This search runs through 9 films that contain oxygen one by one. It stops at an electron affinity of 4.2 eV, within 0.1 eV. All calculations use PBE in CP2K 2026.2. These calculations start from structures relaxed with PBEsol.

The table lists the band gap for each candidate. The values come from earlier calculations.

```
candidate         crystal structure                    film  band gap (eV)
AlIn2Cu3O6(100)                C2/m                  15.2 Å          0.384
AlGa3O6(0001)                     –  9 Å, Al at the surface          3.108
CdAs2O6(11-20)                P-31m                   9.8 Å          1.464
Sc2TeSeO(11-20)                 R3m                   3.7 Å          1.435
ScInO3(11-20)                   R3c                  10.8 Å          2.128
BaSr4O5(010)                   Immm                   7.8 Å          2.175
La2MgTiO6(11-20)                R-3                   8.4 Å          3.146
BaSrTiO4(100)                  I4mm                   9.8 Å          1.727
SiGeN2O(100)                   P2_1                   9.6 Å          2.942
```

Among films that contain oxygen, a larger band gap mostly goes with a smaller electron affinity. Earlier results show this. The choice of candidate follows it.

The opening candidate, SiGeN2O(100), yields 4.0 eV. Too low. BaSr4O5(010), with a smaller band gap of 2.175 eV, comes next. It yields 1.1 eV. Against expectation, BaSr4O5(010) moved the result away from the target. The band gap does not explain everything. To raise the value, AlIn2Cu3O6(100) is calculated (band gap 0.384 eV, smaller): 4.6 eV. That is too high. The next candidate has a larger band gap: Sc2TeSeO(11-20), at 1.435 eV. It gives 4.1 eV. This is the crystal sought. The search ends.